The question here is the share of Al replaced by B at which AlP (zinc blende) attains a maximum zone-centre vibration frequency of 438.8 cm⁻¹, within 20.0 cm⁻¹, and it is answered by calculations with PBEsol in Quantum ESPRESSO. Runs could be performed at 0, 25, 50, 75 and 100 % and at no other settings.

The first run, at 50 %, gives 667.0 cm⁻¹. The value exceeds the target, and with only one run the direction is unknown. A second run at 100 % gives 811.6 cm⁻¹. Turning in the other direction, a run at 25 % gives 582.4 cm⁻¹. Although the last step moved in the right direction, it fell short, and a run further on at 0 % gives 435.1 cm⁻¹. Since this is within the tolerance of the target value, the search was complete after four runs.